Question: which of these 13 crystals of space group P-62m reaches a density of 2.326 g/cm³, within 0.300 g/cm³? I answer it by calculating candidates one by one with r2SCAN in VASP. For every candidate the mean atomic mass is known beforehand:

| candidate | mean atomic mass (u) |
|---|---|
| K3Nb3B2O12 | 30 |
| Na5Mg | 23 |
| Ti3Pt3Si2Ge | 95 |
| Zr6FeS2 | 74 |
| Mg4AsCl5 | 35 |
| ZrNiSn | 90 |
| Pt2Ge | 154 |
| K5LiS3 | 33 |
| Sc6FeTe2 | 65 |
| CaAuGe | 103 |
| YGaPt | 118 |
| LaInPt | 150 |
| GaIn2 | 100 |

In earlier results for crystals of space group P-62m, the density is mostly higher when the mean atomic mass is higher. This tells me which candidate to try. For Na5Mg, my first candidate, I obtain 1.153 g/cm³. Too low. I move to a higher mean atomic mass and choose Mg4AsCl5 (35 u), which gives 2.336 g/cm³. This is the crystal I was looking for, found after two runs.